The volume per atom of NaLaTi2O6 (Amm2) is to be brought to 11.91 Å³, within 0.03 Å³, by choosing the biaxial strain in the (010) plane. SevenNet-0+D3(BJ) calculations in SevenNet are used. Runs can be made at -2.4, -1.2, 0, +1.2 and +2.4 % only.

The search starts at 0 %. This gives 11.73 Å³. The result so far was too low. Since stretching a crystal usually gives it more volume, the next run used +1.2 %. It gave 11.92 Å³. The value is within the tolerance of the target, so the search stopped.